To find which of 9 sheets that contain oxygen reaches an energy above the bulk of 0.268 J/m² (within 0.010 J/m²), I calculated candidates one after the other using r2SCAN+rVV10 in the unnamed plane-wave code.

The table below collects the layer spacing of the candidates from earlier calculations.

\begin{tabular}{lrr}
\hline
candidate & form & layer spacing (Å) \\
\hline
LaBiI2O2 & 3 layers & 9.2048 \\
Tl2O & 4 layers & 6.3797 \\
ZnMoO4 & 2 layers & 6.1682 \\
NbI2O & 2 layers & 7.4227 \\
ZnGeSn2O4 & 2 layers & 4.7775 \\
V2MoO8 & 2 layers & 4.3054 \\
MnCrAl2Cl4O4 & 2 layers & 7.8047 \\
PbSeO3 & 3 layers & 4.1947 \\
V2O5 & 2 layers & 4.3490 \\
\hline
\end{tabular}

To choose, I relied on what earlier results show for sheets that contain oxygen: where the layer spacing is larger, the energy above the bulk is mostly lower.

The first candidate was MnCrAl2Cl4O4, and its energy above the bulk came out as 0.248 J/m². The value was below the target. Going to a smaller layer spacing meant NbI2O, at 7.4227 Å, which gave 0.265 J/m². Since this is within the tolerance, this crystal is the answer, found after two runs.